An effective electron mass of 0.466 mₑ, within 0.010 mₑ, is the target. The 11 candidates are crystals that contain silver, and each is calculated individually with LAK in VASP.

Earlier calculations give the band gap of every candidate. These values are collected in the table below.

```
candidate	band gap (eV)
Cs2AgSbBr6 (Fm-3m)	1.38
NaAgO (I4/mmm)	1.54
NaAgS (I4/mmm)	2.19
Li2Al3AgTe6 (P31m)	0.87
GaAgSeS (I2_12_12_1)	1.52
AgSbO3 (R-3)	0.86
InAgSeS (I2_12_12_1)	0.95
Cs2AgSbI6 (Fm-3m)	0.74
AlAgSeS (I2_12_12_1)	2.36
NaAgCl2 (R-3m)	3.27
LiAgB2S4 (I-4)	2.72
```

Among crystals that contain silver, a larger band gap mostly goes with a larger effective electron mass, as earlier results show. The search uses this to choose the next candidate.

The first calculation is for InAgSeS. It yields an effective electron mass of 0.135 mₑ. Being below the target, this calls for a candidate with a larger band gap. LiAgB2S4, at 2.72 eV, gives 0.470 mₑ. This value is within the tolerance. The search thus ends after two runs with this crystal.